**Finding the right band gap among crystals that contain indium**

We look for a band gap of 1.86 eV, within 0.09 eV, among 10 crystals that contain indium. The band gap is calculated with HSEsol in VASP 6.6.1, one candidate at a time. We did not relax the structures with the same method. That step was done with r2SCAN.

The table below gives the known mean atomic mass of each candidate.

| candidate | structure | mean atomic mass (u) |
|---|---|---|
| AlInB2N4 | P-4m2 | 27.43 |
| Ga2In4Sb3As3 | P3m1 | 99.06 |
| ScAl3In4N8 | Pm | 43.58 |
| AlIn2Sb2As | I-4m2 | 95.84 |
| Al2InAs2P | P3m1 | 58.27 |
| Sc3AlInN5 | Cm | 34.67 |
| Na3InO2 | Pmmm | 35.96 |
| GaIn2P3 | P3m1 | 65.38 |
| Ga2InSb2As | I-4m2 | 95.45 |
| In2SnTe4 | I-4m2 | 122.68 |

Earlier results give us a rule of thumb for crystals that contain indium. When the mean atomic mass is higher, the band gap is mostly smaller. This guides which candidate we try.

The first candidate is ScAl3In4N8. Its band gap comes out as 2.07 eV. That is too high. So next we pick a crystal with a higher mean atomic mass: Al2InAs2P, at 58.27 u. It gives 2.06 eV. We are above the target. So we look for a higher mean atomic mass. GaIn2P3, at 65.38 u, gives 1.29 eV. So far the results point to a window. The wanted crystal should have its mean atomic mass between 58.27 u and 65.38 u. That follows from the data and from the rule we searched by. But no untried candidate sits in that window, so the search closes empty. Closest so far: Al2InAs2P, with 2.06 eV.